Which of 11 crystals that contain molybdenum has a transverse speed of sound of 2.80 km/s, within 0.07 km/s? The transverse speed of sound is calculated with PBE in VASP 6.6.1, one candidate at a time. For reference, the volume per atom of each candidate, known from previous calculations, is tabulated here.

```
candidate	structure	volume per atom (Å³)
NiMo3	Cu3Au type	14.531
WMo	Cmme	15.992
CsLiMoO4	F-43m	22.092
FeNiPtMo	P4mm	13.556
TiMo3	Cmmm	15.882
MoPb2	P6_222	22.673
HfMoN2	P-3m1	11.003
AlMo	Cmmm	15.322
Nb3MoN4	Pm-3m	10.638
Ta2Mo	Fmmm	17.384
TiNbMo2	Heusler	16.323
```

The selection was guided by earlier results for crystals that contain molybdenum, according to which those with a larger volume per atom mostly have a lower transverse speed of sound.

The first candidate is CsLiMoO4. Its transverse speed of sound comes out as 1.93 km/s.

To raise the value, Ta2Mo is calculated (volume per atom 17.384 Å³, smaller): 2.17 km/s.

This is too low, so a crystal with a smaller volume per atom is taken next: FeNiPtMo, with 13.556 Å³. It gives 2.95 km/s.

By the linear estimate, the volume per atom should be about 14.292 Å³. Nearest among the remaining crystals: NiMo3, 14.531 Å³, giving 2.81 km/s.

This matches the target within the tolerance, and the search ends with this crystal.